This section follows a search among 12 crystals of space group Pm for a band gap of 0.95 eV, within 0.10 eV, in which the candidates are calculated one at a time with HSE06@PBE in GPAW 26.7.0. Before these calculations were made, the structures had been relaxed with a different method, PBEsol. The mean atomic mass is already known for every candidate and is listed in the table below.

| candidate | mean atomic mass (u) |
|---|---|
| AlGaInAs3 | 73 |
| Rb2PNO6 | 31 |
| Mg3Al2Si3N8 | 20 |
| Na2Sb2TeSe3 | 82 |
| ZrSi2GeO8 | 29 |
| Al3Ga3Sb2As2P2 | 62 |
| YAl3Ga3InN8 | 38 |
| Al4Ga4SbAs7 | 65 |
| Na2TaNbO6 | 42 |
| AlGa7Sb3As5 | 78 |
| TaNbSb2O10 | 48 |
| Mg5Zn3Cd2Te10 | 91 |

Earlier results for crystals of space group Pm show that those with a higher mean atomic mass mostly have a smaller band gap. This guides the choice among the candidates.

We begin with AlGa7Sb3As5, for which the calculation gives 0.81 eV. The value is below the target, and the next candidate is therefore Al4Ga4SbAs7, whose mean atomic mass of 65 u is lower. Its result is 1.16 eV. A linear estimate through the last two points gives a mean atomic mass of about 73 u for the target. The remaining candidate closest to this is AlGaInAs3, with 73 u, and the calculation gives 1.15 eV. With the value of 0.81 eV for AlGa7Sb3As5 as the nearest result, the search has reached its end. What has been computed so far, read together with the rule that shaped the search, requires a mean atomic mass between 73 u and 78 u. Among the candidates still untried, none has a mean atomic mass in that range.